At which biaxial strain in the (001) plane does the band gap of GeO2 (rutile) reach 2.173 eV, within 0.008 eV? To answer this, we ran r2SCAN calculations in VASP 6.6.1. Keep in mind that results exist only at -0.5, 0, +0.5 and +1 %.

The search begins at 0 %, with a result of 2.278 eV. The target is lower than that, but one point isn't enough to know which way to go. A run at +0.5 % gives 2.224 eV.

From the last two runs, a linear estimate gives roughly +0.97 %. The next run is at +1 %, the nearest available, and gives 2.172 eV. It is within the tolerance, so the search is done after three runs.

The table below lists every run from the text above, from first to last.

```
strain (%),band gap (eV)
0,2.278
0.5,2.224
1,2.172
```